Using LDA in VASP, we search for the thickness of a film with (110) faces at which the density of states near the Fermi level of AlAu2 (I4/mmm) equals 0.252 states/eV per atom within 0.004 states/eV per atom. Keep in mind that runs exist for 4.7, 7, 9.4 and 11.7 Å only.

The calculation at 7 Å comes out at 0.323 states/eV per atom. Too high so far. Since one run says nothing about the direction, we add a run at 11.7 Å. It gives 0.243 states/eV per atom.

We know the target lies between the results at 7 Å and 11.7 Å. So we calculate at 9.4 Å, between these two, and obtain 0.254 states/eV per atom. This is within the tolerance, so the search ends here.